# Crystals that contain vanadium: screening by formation energy

This entry searches 10 crystals that contain vanadium for a formation energy of -0.91 eV/atom within 0.02 eV/atom. Each candidate is calculated in turn with PBEsol in VASP 6.6.1.

For each candidate, the mean nearest-neighbour distance is known from earlier calculations:

```
candidate          mean nearest-neighbour distance (Å)
VN (WC type)                                     2.043
Li2VS2 (Fmm2)                                    2.341
Ta2Nb3VN6 (P3m1)                                 2.183
V3Sb (Pm-3n)                                     2.509
Nb2VN3 (I4/mmm)                                  2.087
Li2VSe2 (P-4m2)                                  2.525
Ta2Nb2V3N7 (C2/m)                                2.048
V2N3 (P-3m1)                                     1.741
HfV7N8 (P2/m)                                    2.009
ZrVN2 (P-3m1)                                    2.138
```

Within crystals that contain vanadium, earlier data link a larger mean nearest-neighbour distance with a higher formation energy in most cases. This guides the choice, and the rule is not applied beyond crystals that contain vanadium.

1. The search begins with V3Sb, whose formation energy comes out at -0.26 eV/atom.
2. Above target, so a smaller mean nearest-neighbour distance is needed. Ta2Nb2V3N7, at 2.048 Å, gives -1.17 eV/atom.
3. A straight line through the last two results puts the target at a mean nearest-neighbour distance of about 2.180 Å. Ta2Nb3VN6 comes nearest among those left (2.183 Å) and gives -1.35 eV/atom.
4. Contrary to the rule of thumb, Ta2Nb3VN6 moves the result away from the target, which shows that the mean nearest-neighbour distance is not the only factor. The search continues. The next candidate, Li2VS2, has a larger mean nearest-neighbour distance of 2.341 Å and gives -0.91 eV/atom.

With this result the crystal meets the target of -0.91 eV/atom, after four runs in all.